### On the biaxial strain in the (100) plane required for a given volume per atom of Sb2Se3 (Pnma)

At what biaxial strain in the (100) plane does the volume per atom of Sb2Se3 (Pnma) reach 28.28 Å³, to within 0.04 Å³? This question is addressed here by calculations with PET-MAD-S 1.6+D3(BJ) in UPET 0.3.1. The set of settings at which calculations were possible is limited to -1.5, -0.75, 0, +0.75 and +1.5 %.

The starting point is 0 %, for which the calculation returns 27.86 Å³. At this stage the result is too low. It is known that stretching a crystal usually gives it more volume, and the search therefore moves to +1.5 %. This setting gives 28.30 Å³. This value meets the target of 28.28 Å³ within the tolerance, so no further runs are required.